**Finding a crystal with a given mean nearest-neighbour distance among crystals that contain cobalt**

Task: among 11 crystals that contain cobalt, find one with a mean nearest-neighbour distance of 2.68 Å, within 0.03 Å. Each candidate is calculated in turn with PET-OMat-S in UPET 0.3.1.

Known values of the mean atomic mass for all candidates:

| candidate | structure | mean atomic mass (u) |
|---|---|---|
| FeCo8S8 | Fm-3m | 46.11 |
| Co7Ni | Fm-3m | 58.90 |
| Co2MoB4 | Immm | 36.72 |
| CoRuSi4 | R-3m | 45.39 |
| CoAg2Pb | Heusler | 120.47 |
| FeCo2Ni | P4/mmm | 58.10 |
| Co5Os | R32 | 80.82 |
| Fe2CoNiB4 | Pmc2_1 | 34.07 |
| Hf2CoRu3Si4 | C222 | 83.15 |
| Al2CoNi | P2/m | 42.90 |
| Fe2Co7Pd | P3m1 | 63.06 |

For crystals that contain cobalt, those with a higher mean atomic mass mostly have a larger mean nearest-neighbour distance. This guides the choice.

The first candidate is Co2MoB4. Its mean nearest-neighbour distance comes out as 1.94 Å. This is too low, so we need a higher mean atomic mass. CoAg2Pb has 120.47 u. Its result is 2.92 Å. The value is too high. A lower mean atomic mass should help, so we try Hf2CoRu3Si4 (83.15 u). It gives 2.45 Å. Step back over the results. The rule and the values so far bound the mean atomic mass from 83.15 u to 120.47 u. No untried candidate fits inside these bounds. Best value reached: 2.45 Å, for Hf2CoRu3Si4. Runs made in total: three runs.